# Identifying a crystal with a prescribed mean nearest-neighbour distance among crystals of space group P-6

The goal was to identify which of 16 crystals of space group P-6 has a mean nearest-neighbour distance of 2.7402 Å to within 0.0400 Å. For this purpose, the mean nearest-neighbour distance was calculated with PET-OMAD-S in UPET 0.3.1, one candidate after another.

The known values of the mean atomic mass for the candidates are collected in the following table.

| candidate | mean atomic mass (u) |
|---|---|
| Ta2Pt6Si | 173.4 |
| V3Ga3N8 | 33.9 |
| ZrPd12Si3Ge2 | 88.8 |
| Zr2Pd12Si3Ge | 89.8 |
| Ge3Sn3N8 | 49.0 |
| Si3Ge3N8 | 29.6 |
| NbVC2 | 42.0 |
| B3Bi3N8 | 55.1 |
| Ti3Sn3N8 | 43.7 |
| Hf3Si3N8 | 52.3 |
| V3In3N8 | 43.5 |
| Hf3AsPS3 | 92.2 |
| TaNbN2 | 75.5 |
| La3Mg3Ga2Tl | 92.6 |
| Sc3V3N8 | 28.6 |
| Pt6SiGe2 | 149.3 |

Earlier results for crystals of space group P-6 show that those with a higher mean atomic mass mostly also have a larger mean nearest-neighbour distance, and this trend guided the choice among the candidates.

We began with Sc3V3N8, for which the calculation yields 1.8196 Å.

The value falls short of the target, and we therefore selected Hf3AsPS3, whose mean atomic mass of 92.2 u is higher. Its calculation gives 2.5418 Å.

A straight line through the last two results puts the target at a mean atomic mass of about 109.7 u. Of the candidates left, La3Mg3Ga2Tl comes nearest, with 92.6 u. It gives 3.0069 Å.

The search does not yield a crystal with the desired properties. On the basis of the results already in hand and the rule that directed the choice of candidates, such a crystal would have a mean atomic mass from 92.2 u to 92.6 u, but none of the untried candidates lies in this range. The nearest approach to it came from Hf3AsPS3, with 2.5418 Å.